For CdZnS2 (P-4m2) we seek the biaxial strain in the (110) plane that brings its in-plane stress to -0.56 GPa, allowing a tolerance of 0.10 GPa. The calculations are run with PBEsol in VASP. Runs are available at -1.6, -0.8, +0.8 and +1.6 % only, so the answer must be sought among these settings.

We begin at -1.6 % and obtain -1.15 GPa. Our value is too low at this stage. Since more stretching needs more tensile stress, the next setting to try is +0.8 %, and it gives 0.54 GPa.

Drawing a straight line through the two most recent results, we expect the target near -0.76 %. We therefore run at -0.8 %, the closest setting to hand, and obtain -0.56 GPa. That result is close enough to the target of -0.56 GPa, and the search ends after three runs.